The aim here is to find the biaxial strain in the (0001) plane for which HfSi2GeO8 (P3) has a band gap of 4.49 eV, to within 0.01 eV. Calculations were carried out with VASP 6.6.1 at the PBEsol level. Runs are available at -1.6, -0.8, 0, +0.8 and +1.6 % and at no other settings.

Starting at 0 %, we obtain 4.56 eV.
This is too high, and since a single run does not indicate which direction to take, a second run was performed at +0.8 %. It gives 4.53 eV.
From the last two runs, a linear estimate puts the target at approximately +1.87 %. At +1.6 %, the closest available setting, the value is 4.49 eV.
With the target of 4.49 eV now matched within the tolerance, the search ends after three runs.